We look for a linear thermal expansion coefficient at 300 K of 2.57 ×10⁻⁶/K, to within 0.30 ×10⁻⁶/K, among 12 crystals of two elements, calculating the candidates one by one with PBEsol in Quantum ESPRESSO 7.5.

For each candidate, the shear modulus is available from previous calculations and is listed below.

| candidate | structure | shear modulus (GPa) |
|---|---|---|
| ScRu | CsCl type | 58 |
| RuSe2 | Pnnm | 89 |
| BaSr3 | Fm-3m | 7 |
| RuP4 | P2_1/c | 108 |
| VPt | P4/mmm | 159 |
| HfS | WC type | 103 |
| TiSe | WC type | 91 |
| YGa2 | P6/mmm | 59 |
| WSi2 | I4/mmm | 201 |
| Al2Pd | antifluorite | 37 |
| TiAl3 | I4/mmm | 93 |
| Si3C5 | P-43m | 219 |

Within crystals of two elements, earlier results show the shear moduli and linear thermal expansion coefficients at 300 K mostly moving in opposite directions, with a higher shear modulus usually meaning a smaller linear thermal expansion coefficient at 300 K. This is what guides our choice.

1. RuP4 goes first, with a linear thermal expansion coefficient at 300 K of 5.14 ×10⁻⁶/K.
2. The result is above the target, so we pick a crystal with a higher shear modulus. VPt, at 159 GPa, gives 7.81 ×10⁻⁶/K.
3. With VPt, the result went away from the target, contrary to the rule of thumb. Clearly the shear modulus is not the whole story, but we continue. To bring the result down, we choose Si3C5, whose shear modulus is higher at 219 GPa. The calculation gives 2.50 ×10⁻⁶/K.

Si3C5 meets the target with 2.50 ×10⁻⁶/K, after three runs.